## Tuning the mean nearest-neighbour distance of LiNbO2 (P6_3/mmc) by pressure

The pressure giving LiNbO2 (P6_3/mmc) a mean nearest-neighbour distance of 2.1043 Å (within 0.0020 Å) is sought. Each run uses r2SCAN in VASP. Runs are available only at 0, 1.5, 3 and 4.5 GPa.

At 0 GPa: 2.1156 Å. 1.5 GPa was chosen next because pressure usually brings the atoms closer together and the value so far is too high. It gives 2.1072 Å.

Still short of the target. Further on at 3 GPa gives 2.0995 Å. The two neighbouring settings 1.5 GPa and 3 GPa bracket the target of 2.1043 Å, yet both results are outside the tolerance, so the search stops here. Nearest result: 2.1072 Å, for 1.5 GPa. Linear estimate of where the target would be reached: 2.1 GPa.